For Li2S (antifluorite), we seek the pressure giving a Poisson's ratio of 0.298, with a tolerance of 0.007, from PBE calculations carried out in VASP 6.6.1. Calculations are available only at 0, 5, 10, 15 and 20 GPa.

The first run, at 5 GPa, gives 0.236. With the value too low and only one point available, the direction is unclear. A second run at 10 GPa gives 0.273. The linear estimate from the last two runs places the target near 13.4 GPa. We run at 15 GPa, the closest available setting, and obtain 0.299. The result meets the target of 0.298 within the tolerance, ending the search after three runs.

For reference, the table gives all runs in the sequence in which they were performed.

| pressure (GPa) | Poisson's ratio |
|---|---|
| 5 | 0.236 |
| 10 | 0.273 |
| 15 | 0.299 |